## A search over strain along [0001] under uniaxial stress for the wanted volume per atom of Al2Ga3As4P (R3m)

Which strain along [0001] under uniaxial stress brings the volume per atom of Al2Ga3As4P (R3m) to 22.41 Å³? We accept anything within 0.02 Å³. To find out, we run MACE-MPA-0+D3(BJ) in MACE. Nothing between the listed points is computed. The available settings are -2, -1, 0, +1 and +2 %.

First try: 0 %. That gives 22.30 Å³.
The value came out too low. What we know is that stretching a crystal usually gives it more volume. So +2 % is the sensible next step. It gives 22.53 Å³.
Draw a straight line through the last two runs. It hits the target at about +1.0 %. The nearest setting we can use is +1 %, and it gives 22.42 Å³.
That result falls inside the tolerance. The search ends here, with three runs in total.